**Searching crystals of four elements for a wanted effective hole mass**

Suppose we need an effective hole mass of 0.73 mₑ, within 0.08 mₑ, and have 14 crystals of four elements to choose from. Using optB88-vdW in SIESTA 5.4.2, we calculate the effective hole mass of one candidate after another. Each candidate's band gap is known from earlier calculations and is shown below.

```
candidate            band gap (eV)
VCu3SeS3 (R3m)                0.95
Rb2Pt3Se2S2 (Fmm2)            1.01
BaCaTi2O6 (P4mm)              1.77
Zn6Te2Se3S (P3m1)             0.38
Zn4CdSe2S3 (R3m)              1.31
La2MgP2Te (P-6m2)             1.27
KScZr2O6 (P4/mmm)             1.66
Mg2Cd2TeS3 (P3m1)             0.34
YGaIn2N4 (Pm)                 0.61
MgCdHF3 (Cmcm)                4.35
Ga2In2Se3S (P3m1)             0.31
Ba3Ti2SnO9 (P4/mmm)           1.73
ZnGeSnO4 (Imma)               0.51
Ba2ZrTiO6 (Fm-3m)             2.31
```

Earlier results for crystals of four elements show that those with a larger band gap mostly have a larger effective hole mass. We use this to guide the choice.

Starting with KScZr2O6, we get an effective hole mass of 1.28 mₑ. Since the value is too high, the next candidate has a smaller band gap: VCu3SeS3 with 0.95 eV, giving 0.71 mₑ. That matches 0.73 mₑ closely enough, and we have found our crystal.